## Crystals that contain carbon: selection by effective electron mass

Question: which of 12 crystals that contain carbon has an effective electron mass of 0.70 mₑ, within 0.04 mₑ? The effective electron mass is calculated with PW91 in GPAW 26.7.0, one candidate at a time. Relaxation of the structures was done first, with PBE. Table: minimum direct gap for each candidate, from earlier calculations.

```
candidate        minimum direct gap (eV)
CaCO3 (R-3c)                        5.09
Na2PtC2 (P-3m1)                     0.41
K2PtC2 (P-3m1)                      0.98
CaCN2 (R-3m)                        4.37
Rb2PtC2 (P-3m1)                     1.11
Si7SnC8 (P3m1)                      2.39
MgCO3 (R-3c)                        5.62
Si5SnC6 (P3m1)                      2.45
ZnCO3 (R-3c)                        4.49
Sn2CO6 (C222)                       1.66
CdCO3 (R-3c)                        3.55
Si2CO6 (C222)                       6.14
```

In earlier results for crystals that contain carbon, minimum direct gaps and effective electron masses mostly rise together. A larger minimum direct gap thus suggests a larger effective electron mass. Starting with Sn2CO6, the calculation gives 0.41 mₑ. The value falls short of the target, so the choice moves to a larger minimum direct gap. Si5SnC6 (2.45 eV) gives 0.45 mₑ. Too low, so next a crystal with a larger minimum direct gap: CdCO3, at 3.55 eV. It gives 0.57 mₑ. The last two results give a linear estimate of about 4.74 eV for the minimum direct gap. Among the rest, ZnCO3 (4.49 eV) is nearest. It gives 0.72 mₑ. This matches the target of 0.70 mₑ, so this crystal is the one sought. The search ends after four runs.